Selecting from crystals of space group I4/mmm by density

Which of 8 crystals of space group I4/mmm has a density of 11.391 g/cm³, within 0.400 g/cm³? We calculate the density one candidate at a time with EAM in LAMMPS.

Below, each candidate is listed with its mean atomic mass, which we already know.

```
candidate,mean atomic mass (u)
Al6CuPt2,68.4
Ni2Au,104.8
Fe2CoPt,91.4
Co2NiPt5,144.0
Ag5Pd3,107.3
Fe3Pd2,76.1
TaAl3,65.5
Ag3Pt4,157.7
```

For crystals of space group I4/mmm, earlier results suggest a simple guide: a higher mean atomic mass usually comes with a higher density.

The search begins with Ag3Pt4, which gives 16.646 g/cm³. Since the result is above the target, we pick a crystal with a lower mean atomic mass, namely Ag5Pd3 (107.3 u). It gives 11.144 g/cm³. That lies close enough to 11.391 g/cm³, so this is the crystal the search was meant to find.